Finding the strain along [001] under uniaxial stress that gives Al2O3 (C2/m) the wanted mean nearest-neighbour distance

To find out at which strain along [001] under uniaxial stress the mean nearest-neighbour distance of Al2O3 (C2/m) equals 1.7854 Å within 0.0006 Å, a series of PET-OMAD-S runs was made in UPET. We only have calculations at -2, -1, 0, +1 and +2 %, so those are the settings to choose from.

A first calculation at +1 % comes out at 1.7945 Å. The value so far is too high. Since stretching a crystal usually moves its atoms apart, the next setting to try is 0 %, which gives 1.7929 Å. Right direction, too small a step. A run further along, at -1 %, comes out at 1.7897 Å. The last two points, joined by a straight line, hit the target at about -2.3 %. At -2 %, the nearest setting on offer, the result is 1.7853 Å. It is within the tolerance, so the search is done after four runs.